Using PBEsol in VASP, we look for the share of Sn replaced by Ge that brings the heat capacity at 300 K of SnO2 (rutile) to 18.91 J/(K·mol of atoms), within 0.07 J/(K·mol of atoms). We're limited here, because the only settings available for a run are 0, 25, 50, 75 and 100 %.

The first run is at 25 %, and it comes out at 18.65 J/(K·mol of atoms). The value falls short, and with only one point we don't know which way to go. A second run at 0 % gives 18.87 J/(K·mol of atoms). That is within the tolerance of the target, so the search stops here.